To find a crystal among 8 films that contain lithium whose band gap equals 2.8 eV within 0.2 eV, we calculated the band gap candidate by candidate using r2SCAN in VASP. The table below lists the mean nearest-neighbour distance of each candidate, as known from earlier calculations.

```
candidate       crystal structure    film  mean nearest-neighbour distance (Å)
LiBO2(010)                 P2_1/c   4.4 Å                                 1.40
LiGaSe2(110)                I-42d   6.2 Å                                 2.38
Li2TiO3(010)                 C2/c   4.3 Å                                 1.90
Li2CdGe(110)              Heusler   6.7 Å                                 2.69
Li2GePbS4(100)              I-42m   9.7 Å                                 2.37
LiCoAs(001)                P4/nmm  18.2 Å                                 2.44
Li2S(111)            antifluorite   6.6 Å                                 2.43
LiCdPtSn(110)               F-43m   9.2 Å                                 2.77
```

Among films that contain lithium, earlier results indicate that a larger mean nearest-neighbour distance is mostly accompanied by a smaller band gap. This relation was used to select the next candidate. We began with LiCoAs(001), for which the calculation yields 0.0 eV. As the value lies below the target, the search continued with Li2TiO3(010), which has a smaller mean nearest-neighbour distance of 1.90 Å and gives 2.6 eV. The crystal thus meets the target of 2.8 eV within the tolerance and is the one the search was aimed at.